## Step by step: reaching a chosen mean nearest-neighbour distance in SiO2 (Fd-3m) by changing the strain along [111] under uniaxial stress

Using PBEsol in Quantum ESPRESSO, we calculate the mean nearest-neighbour distance of SiO2 (Fd-3m) at several settings of the strain along [111] under uniaxial stress, looking for the one that gives 1.6010 Å within 0.0007 Å. Runs are available at -2.4, -1.2, 0, +1.2 and +2.4 % and at no other settings.

Our starting point is 0 %, which gives 1.6098 Å. The result is too high, and stretching a crystal usually moves its atoms apart. Following that, we choose −2.4 % for the next run and obtain 1.6009 Å. This result is close enough to the target, so the search stops after two runs.